## Searching sheets that contain tin for a wanted effective hole mass

The task here is to pick out, from 12 sheets that contain tin, one with an effective hole mass of 0.474 mₑ to within 0.060 mₑ. The effective hole mass is calculated one crystal after another, using PBE+D3(BJ) in VASP. From earlier calculations, the minimum direct gap of each candidate is already known:

| candidate | form | minimum direct gap (eV) |
|---|---|---|
| CdSnS2 | single layer | 0.91 |
| Hf2SnS6 | single layer | 1.61 |
| PtSnSe3S | single layer | 1.23 |
| HfSnSe4 | 2 layers | 0.90 |
| SnIBr | single layer | 2.67 |
| ZrSn2S6 | 2 layers | 1.28 |
| Sn3Se5S | 2 layers | 0.86 |
| ZnSn3O4 | single layer | 2.63 |
| SnS2 | single layer | 1.83 |
| GeSn3Se8 | single layer | 0.53 |
| SnSe2 | single layer | 1.11 |
| BaSnF4 | 2 layers | 3.43 |

Earlier results for sheets that contain tin show that those with a larger minimum direct gap mostly have a larger effective hole mass as well. That guides which candidate to try. The first run is for ZrSn2S6: 0.349 mₑ. Too low. Going to a larger minimum direct gap, I picked Hf2SnS6 (1.61 eV), which gives 0.415 mₑ. That matches the target of 0.474 mₑ, and the search is done after two runs.